**Finding a crystal with a given change in volume per atom among point defects in crystals that contain vanadium**

Among 11 point defects in crystals that contain vanadium, we looked for one with a change in volume per atom of 7.1 %, allowing 0.3 %, and evaluated the candidates one by one with CHGNet 0.3.0 in the chgnet package. For each candidate the distance to the site's neighbours is already known from earlier calculations:

```
candidate  crystal structure                      defect  mean distance to neighbours (Å)
Ta3VSi4                 Pmm2                     16.7% W                             2.78
VMnCuO4                 Cmcm  Sn-doped, cell of 28 atoms                             1.99
VGaC2                     Cm                       10% W                             2.06
V2In2S3O3                 C2                    16.7% Cl                             2.83
V2Mn               CdI2 type  Ti-doped, cell of 27 atoms                             2.75
V3Pt                   Pm-3n  Hf-doped, cell of 32 atoms                             2.88
V3Co                   Pm-3n                      25% Ga                             2.65
VO2                 P4_2/mnm                       25% W                             1.96
TiV2MoO10               P4mm                       5% Cl                             2.30
LiVNiO4                 Cmcm  Pb-doped, cell of 28 atoms                             2.42
VCo2WSi2              Pmc2_1                      25% Ni                             2.61
```

Among point defects in crystals that contain vanadium, a larger distance to the site's neighbours has mostly gone with a smaller change in volume per atom in earlier results, and this guides which candidate to try.

The first candidate is V2In2S3O3 with 16.7% Cl, whose change in volume per atom comes out as 1.8 %.

Since the result is too low, we chose VGaC2 with 10% W, whose distance to the site's neighbours is smaller at 2.06 Å, and obtained 1.3 %.

The result for VGaC2 with 10% W moved away from the target, against the rule of thumb, so the distance to the site's neighbours is clearly not all that counts. We continued the search nonetheless. Since the result is too low, we chose VO2 with 25% W, whose distance to the site's neighbours is smaller at 1.96 Å, and obtained 7.2 %.

This lies within the tolerance around the target of 7.1 %, so this crystal is the one sought, found after three runs.